At which share of Te replaced by Se does the volume per atom of Bi2Te3 (R3m) come to 30.390 Å³, to within 0.300 Å³? Calculations with r2SCAN+D3(BJ) in the unnamed plane-wave code are used to find out. Permitted settings for the runs: 0, 33.3, 66.7, 83.3 and 100 %.

A first calculation at 0 % yields 35.383 Å³. Run 1 was made at an extreme setting. Its result exceeds the target, which leaves the settings on one side as the only candidates. 33.3 % follows and yields 33.467 Å³.

A linear estimate from the last two points puts the target near 87 %. The run at 83.3 %, the closest available setting, gives 30.367 Å³. The result is within the tolerance, so no further runs are needed. Total: three runs.